An electronic permittivity of 8.841, within 0.100, is sought among 12 crystals of space group Pnnm. For this purpose, the candidates are calculated individually with VASP 6.6.1 at the PBEsol level.

Values of band gap from earlier calculations are given below for all candidates.

| candidate | band gap (eV) |
|---|---|
| CaI2 | 3.3 |
| MgCl2 | 4.8 |
| AlH3 | 3.0 |
| CN | 3.8 |
| AlGaCu2O4 | 1.5 |
| CaBr2 | 4.5 |
| GaSe | 1.1 |
| AlHO2 | 6.1 |
| SiN | 1.5 |
| CdCl2 | 2.6 |
| SrCl2 | 5.3 |
| ZnCl2 | 3.2 |

Candidates were chosen with reference to earlier results for crystals of space group Pnnm, which show that a larger band gap mostly goes with a lower electronic permittivity.

For AlGaCu2O4, the first candidate, the electronic permittivity is calculated to be 5.773. With the result below the target, GaSe is selected next for its smaller band gap of 1.1 eV. This yields 8.786. As this value lies within the tolerance of the target, the search among the crystals was concluded with this candidate.